### Steering the minimum direct gap of Si2CO6 (C2) with the pressure

At what pressure does the minimum direct gap of Si2CO6 (C2) reach 8.69 eV, within 0.03 eV? Calculations with HSE06@PBE in GPAW 26.7.0 answer the question. Before these calculations, the structures had already been relaxed with LDA. The calculations could be run only at 0, 2, 4, 6 and 8 GPa.

The search begins at 8 GPa, which gives 9.12 eV.

The first run sat at one end of the range of settings, and its result came out too high. That leaves settings on one side only. The next run, at 6 GPa, gives 9.01 eV.

Following a straight line through the last two points leads to about 0.2 GPa. The nearest setting on offer is 0 GPa, and it yields 8.64 eV.

Between 0 GPa and 6 GPa, the value crosses the target. The next step is 4 GPa, within that interval. It returns 8.89 eV.

The target is caught between 0 GPa and 4 GPa. So we run at 2 GPa, inside that range. It yields 8.77 eV.

No setting hits the target. The results for 0 GPa and 2 GPa, two neighbouring settings, bracket 8.69 eV. Both miss by more than the tolerance. The nearest is 0 GPa, which gives 8.64 eV. Drawing a straight line between the two results puts the target at roughly 0.8 GPa.